## Finding the biaxial strain in the (010) plane that gives Zn4TeSe2S (Pm) a chosen mean nearest-neighbour distance

Using Stillinger-Weber in LAMMPS 22 Jul 2025, we look for the biaxial strain in the (010) plane that brings the mean nearest-neighbour distance of Zn4TeSe2S (Pm) to 2.4359 Å, within 0.0020 Å. You may choose only among -1.5, -0.75, 0, +0.75 and +1.5 %, since no other settings can be run.

We start at 0 %. This gives 2.4399 Å. At this point the value is too high. It is known that stretching a crystal usually moves its atoms apart, so the search moves to -0.75 %. The result there is 2.4308 Å. Neither -0.75 % nor 0 % gives a result within the tolerance, although 2.4359 Å lies between their results and no setting exists between them. Of the two, 0 % is closer, with 2.4399 Å. If we draw a straight line between the two results, it meets the target at about -0.33 %.